The question is which of 10 crystals that contain hafnium has a bulk modulus within 5.0 GPa of 118.3 GPa. Calculations with PET-MAD-S 1.6 in UPET 0.3.1 are made for one candidate after another.

For each candidate, the mean nearest-neighbour distance is available from earlier calculations. The table that follows gives these values.

```
candidate         mean nearest-neighbour distance (Å)
Zr2HfNb2N5 (Cm)                                  2.21
HfTiSi4 (Amm2)                                   2.52
Zr2HfTiSi4 (Pm)                                  2.55
MgHf3N4 (Pm-3m)                                  2.24
Hf2TaNbN4 (P3m1)                                 2.21
HfVMoSi6 (P2)                                    2.51
HfTiSi2Ge2 (C2)                                  2.63
HfNb2MoC4 (C2/m)                                 2.22
Hf2Nb3N5 (R-3m)                                  2.21
ZrHf5C6 (C2/m)                                   2.32
```

Earlier results for crystals that contain hafnium show that those with a larger mean nearest-neighbour distance mostly have a lower bulk modulus. This guides the choice of candidates.

The first candidate is Zr2HfTiSi4. Its bulk modulus comes out as 134.1 GPa. Since the result lies above the target, a crystal with a larger mean nearest-neighbour distance is taken next: HfTiSi2Ge2, at 2.63 Å, which gives 116.1 GPa. This crystal is therefore the one that was sought.